The question to be answered is at which pressure the change in volume per atom of Hf2TeSe2S (P3m1) reaches -2.845 %, within 0.200 %. It is answered by calculations with rev-vdW-DF2 in CP2K 2026.2. It is assumed that runs are possible at 0.5, 1, 1.5 and 2 GPa and at no other settings.

A first run is made at 1.5 GPa, and a value of -3.901 % is obtained.

The value falls short of the target, but one run does not show which way to go. A further run at 1 GPa is made, and -2.742 % is obtained.

Since this lies within the tolerance, no further run is needed.